**Which of the crystals that contain hafnium has the wanted density?**

Which of these 14 crystals that contain hafnium has a density of 10.928 g/cm³, within 0.200 g/cm³? To answer that, the candidates were calculated one at a time with LDA in SIESTA.

The table below gives the mean atomic mass of each candidate, which was known in advance.

```
candidate	structure	mean atomic mass (u)
ZrHf2TiS8	P2/m	62.7
HfTiSi4C6	P3m1	34.2
HfMo2N	Cmmm	96.1
HfSiO4	Cmmm	45.1
Sr2ZrHfO6	I4/m	54.1
HfTeSe	P-3m1	128.4
HfN	wurtzite	96.2
ZrHfO4	Pban	55.6
HfNb3O8	C2/m	48.8
HfAl3	I4/mmm	64.9
HfSn3O8	P2/m	55.2
SrHfBiSb5	P4/mmm	135.5
ZrHfN2	C2/m	74.4
HfTaW2N4	Cm	97.9
```

Among crystals that contain hafnium, a higher mean atomic mass has mostly gone with a higher density in earlier results. I used that to guide the choice. Starting with HfNb3O8, the calculated density is 6.942 g/cm³. Since the value falls short, the next candidate is HfMo2N, whose mean atomic mass of 96.1 u is higher. The result is 11.438 g/cm³. The value is too high. Going to a lower mean atomic mass leads to ZrHfN2 at 74.4 u, which gives 10.838 g/cm³. This is close enough to the target of 10.928 g/cm³, so the search ends here, after three runs.